Finding the share of B replaced by Al that gives BN (single layer) a set electron affinity

Target: an electron affinity of 2.17 eV for BN (single layer), within 0.02 eV. Calculations with HSEsol in VASP 6.6.1 search over share of B replaced by Al. Before these calculations, each structure was relaxed with PBE. Only the settings 0, 25, 50, 75 and 100 % are available for runs.

The search starts at 75 % and gets 2.12 eV. One run cannot tell which way raises the value. A run at 100 % gives 2.16 eV. This is within tolerance of the target, 2.17 eV, and the search ends after two runs.